The aim is to identify which of 14 crystals that contain indium has a longitudinal speed of sound of 4.009 km/s, within 0.100 km/s. The longitudinal speed of sound is calculated for one candidate at a time, using PET-MAD-S 1.6 in UPET. The following table lists the candidates and their known mean atomic mass.

```
candidate      structure  mean atomic mass (u)
Al3In3Sb2AsP3       Amm2                 69.73
InAu2Pd           P4/mmm                153.79
GaInP2                Cm                 61.62
In4CN3             Pm-3m                 64.16
Al2GaIn2N5            Cm                 42.34
LiInTe2             P3m1                 94.24
In3Ag7Au2           Amm2                124.46
GaIn5BiP5           Pmm2                 83.97
Sc2AlIn3N6          P31m                 45.45
AlInAg2Te4           I-4                108.49
GaInSe3         P6_3/mmc                 84.29
Al4In2As5P            Pm                 61.93
YV2InO8              I-4                 36.13
Ga3In3Sb2As4          Cm                 91.40
```

In earlier results for crystals that contain indium, those with a higher mean atomic mass have mostly shown a lower longitudinal speed of sound. The search makes use of this relation when selecting candidates.

1. The first candidate is In4CN3, whose longitudinal speed of sound comes out as 5.966 km/s.
2. Since the result exceeds the target, the next candidate should have a higher mean atomic mass. AlInAg2Te4, at 108.49 u, is selected and yields 3.325 km/s.
3. A linear estimate from the two most recent results puts the target near a mean atomic mass of 97.01 u. The nearest remaining candidate is LiInTe2 (94.24 u), which yields 2.735 km/s.
4. The outcome for LiInTe2 runs against the rule of thumb, as it moves away from the target. The mean atomic mass is therefore not a complete guide, and further candidates are considered. As the result is too low, a candidate with a lower mean atomic mass is taken next. For Al3In3Sb2AsP3 (69.73 u), the calculation gives 4.764 km/s.
5. From the last two results, a linear estimate indicates a mean atomic mass of approximately 78.85 u. The next candidate is therefore GaIn5BiP5 (83.97 u), with the result 4.249 km/s.
6. Fitting a straight line to the last two points gives a mean atomic mass of roughly 90.61 u for the target. Among the candidates left, Ga3In3Sb2As4, with 91.40 u, is closest. Its result is 4.065 km/s.

This crystal is therefore the one sought, and the search ends after six runs.